# Search among crystals that contain iron for a target mean nearest-neighbour distance

Among 14 crystals that contain iron, one with a mean nearest-neighbour distance of 2.615 Å ± 0.010 Å is to be found. EAM calculations in LAMMPS are made for one candidate at a time. Already available for all candidates is the mean atomic mass, as listed below.

\begin{tabular}{lr}
\hline
candidate & mean atomic mass (u) \\
\hline
FeCo9 (P-6m2) & 58.6 \\
Fe7Pd (Im-3m) & 62.2 \\
Fe2Ni9Pd (Cmmm) & 62.2 \\
TiFePd6 (P4/mmm) & 92.8 \\
Fe3Ni2 (Fmmm) & 57.0 \\
FeNi4Pd (P-3m1) & 66.2 \\
Fe7Co5Ni2 (Cmmm) & 57.4 \\
Fe2Ni3Au3 (P-4m2) & 109.8 \\
Zr2FePt3 (R-3m) & 137.3 \\
Fe2Ni5Pt (Cmmm) & 75.0 \\
FePt2Mo (P4/mmm) & 135.5 \\
Fe3Co3Pt2 (Pmmm) & 91.8 \\
Fe6Co (C2/m) & 56.3 \\
FeCoNi2 (Cmmm) & 58.0 \\
\hline
\end{tabular}

The candidates were chosen with the help of a trend seen in earlier results for crystals that contain iron: where the mean atomic mass is higher, the mean nearest-neighbour distance is mostly larger as well.

First, FePt2Mo is tried, giving 2.656 Å.

Too high a value is found, so the search moves to a lower mean atomic mass. For Fe2Ni3Au3, with 109.8 u, 2.616 Å is obtained.

The search is complete at this point. The crystal sought is this one, found after two runs.